Al (fcc): setting the heat capacity at 300 K by share of Al replaced by Ag

For Al (fcc), runs with PBEsol in VASP search for the share of Al replaced by Ag that brings the heat capacity at 300 K to 24.9 J/(K·mol of atoms), within 0.1 J/(K·mol of atoms). Runs are possible only at 0, 25, 50, 75 and 100 %.

Starting at 0 % yields 23.9 J/(K·mol of atoms).

A first run at the outermost setting fell short, giving a value that was too low. Settings on the opposite side are all that remain. At 50 %, the result is 25.1 J/(K·mol of atoms).

Results at 0 % and 50 % lie on either side of the target. At 25 %, between them, the value is 24.8 J/(K·mol of atoms).

This falls within the tolerance, so the search for 24.9 J/(K·mol of atoms) ends with three runs.